### Matching the elastic constant C44 to a target across crystals of space group I4/mmm

Which of 9 crystals of space group I4/mmm has an elastic constant C44 of 105.0 GPa, within 5.0 GPa? The elastic constant C44 is calculated with PET-OMat-S in UPET 0.3.1, one candidate at a time. The candidates and their volumes per atom, as obtained in earlier calculations:

| candidate | volume per atom (Å³) |
|---|---|
| Mg2MnNi4RhC2 | 11.5 |
| ZrCo2Si2 | 13.6 |
| CsRe2P2 | 23.2 |
| HfTi2CN2 | 10.7 |
| SrMnPb2 | 30.9 |
| Hf2VC3 | 11.5 |
| Li5BrCl4 | 17.9 |
| Al3Fe4 | 12.5 |
| ZrTi2N3 | 10.6 |

Among crystals of space group I4/mmm, a larger volume per atom has mostly gone with a lower elastic constant C44 in earlier results, and the search uses this. First run: Hf2VC3, giving 154.3 GPa. Since that is too high, Li5BrCl4, with a larger volume per atom of 17.9 Å³, is next. Result: 23.8 GPa. A straight line through the last two results gives a target volume per atom of about 13.9 Å³. ZrCo2Si2, at 13.6 Å³, is the closest one left and yields 103.3 GPa. The crystal fits the target 105.0 GPa. The search is finished.